Calculations with PET-OMAD-S in UPET determine at which share of Zn replaced by Cd the Debye temperature of Zn4TeSe2S (P-42m) reaches 238.15 K within 3.00 K. Runs exist for 25, 50, 75 and 100 % and for no other setting.

We start at 50 %, which gives 216.30 K. The result is below the target. To find the direction, a second run is made at 75 %, which gives 196.65 K. From a straight line through the last two results, the target lies at about 22 %. We run at 25 %, the nearest setting available, and obtain 239.90 K. The result matches the target of 238.15 K within tolerance, and no further runs are needed.